The task is to pick, from 9 crystals of space group R3, a crystal with a density of 6.73 g/cm³ within 0.10 g/cm³. We calculate the density with PBEsol in VASP 6.6.1, one candidate at a time.

The candidates and their known mean atomic mass are these:

| candidate | mean atomic mass (u) |
|---|---|
| LiAlSn2O6 | 36.73 |
| Hf2ZnGeO6 | 59.10 |
| Zn5CdSe4S2 | 68.28 |
| InFeBi2O6 | 68.46 |
| FeCo3Si4 | 43.12 |
| Pt4SbP7 | 93.24 |
| Ti2CdSnO6 | 42.28 |
| FeRuSb2O6 | 49.64 |
| MgZn4CdO6 | 41.19 |

Earlier results for crystals of space group R3 show that those with a higher mean atomic mass mostly have a higher density. This guides the choice of the next candidate.

Starting with MgZn4CdO6, we obtain 5.47 g/cm³. Since the result is too low, we move to Hf2ZnGeO6, whose mean atomic mass of 59.10 u is higher. Its result is 8.16 g/cm³. Joining the two most recent results by a straight line, the target should lie at a mean atomic mass of roughly 49.58 u. We therefore try FeRuSb2O6 (49.64 u) and obtain 6.82 g/cm³. This is the crystal we wanted, and the search ended after three runs.